# Crystals that contain gallium: screening for a target maximum zone-centre phonon frequency without LO shift

Which of 12 crystals that contain gallium has a maximum zone-centre phonon frequency without LO shift of 646.05 cm⁻¹, within 10.00 cm⁻¹? We calculate the maximum zone-centre phonon frequency without LO shift one candidate at a time with MACE-MPA-0 in MACE 0.3.16. The table shows the volume per atom of every candidate, taken from earlier calculations.

| candidate | volume per atom (Å³) |
|---|---|
| Al3Ga2AsN6 (Cm) | 11.845 |
| GaIn2As2P (P3m1) | 26.722 |
| GdGa2InO6 (Cm) | 12.998 |
| YSc3Ga2N6 (Cm) | 13.877 |
| Al2Ga3Fe5 (C2/m) | 12.698 |
| Al2GaIn2P5 (Cm) | 22.988 |
| Al5GaP3N3 (Cm) | 15.053 |
| GdGa3O6 (Cm) | 12.576 |
| ScAlGaInO6 (R3) | 10.755 |
| MgAlGa3CdS8 (R3m) | 19.996 |
| GaIn3Te2S2 (F222) | 29.617 |
| Y6ScGaN8 (P2/m) | 13.833 |

The search relies on earlier results for crystals that contain gallium, in which a larger volume per atom mostly comes with a lower maximum zone-centre phonon frequency without LO shift.

We start with MgAlGa3CdS8, which gives 380.13 cm⁻¹. Too low. We therefore turn to ScAlGaInO6, whose volume per atom is smaller at 10.755 Å³, and obtain 645.57 cm⁻¹. This is the crystal in question, and the search ends after two runs.